Crystals of space group F-43m and their net spin moments per atom: finding the one we needed

Here the task was to find, among 11 crystals of space group F-43m, a crystal with a net spin moment per atom of 0.421 μB (tolerance 0.040 μB). We worked through them one by one with r2SCAN calculations in VASP. The structures we used had already been relaxed with PBEsol, a different method from the one used here. The table below gave the density of states near the Fermi level for every candidate, taken from earlier calculations.

\begin{tabular}{lr}
\hline
candidate & DOS within 0.2 eV of the Fermi level (states/eV per atom) \\
\hline
VAlFeCo & 0.5 \\
MnGaNiPt & 0.6 \\
KLaZrRuO6 & 0.2 \\
TiCo4W & 0.7 \\
CoNi2Cu & 0.8 \\
CoCuAgSn & 0.3 \\
KLaRuSnO6 & 0.4 \\
TaCoNiRu & 0.9 \\
ErAg4Re & 1.0 \\
RbKRhF6 & 0.8 \\
FeCoNi2 & 1.0 \\
\hline
\end{tabular}

Earlier work on crystals of space group F-43m had shown that a higher density of states near the Fermi level mostly meant a larger net spin moment per atom, so we chose accordingly. We started with TiCo4W, which gave 1.084 μB. The value was too high. Next came CoCuAgSn, a crystal with a lower density of states near the Fermi level (0.3 states/eV per atom), and it gave 0.405 μB. This was the crystal we wanted, so we stopped there.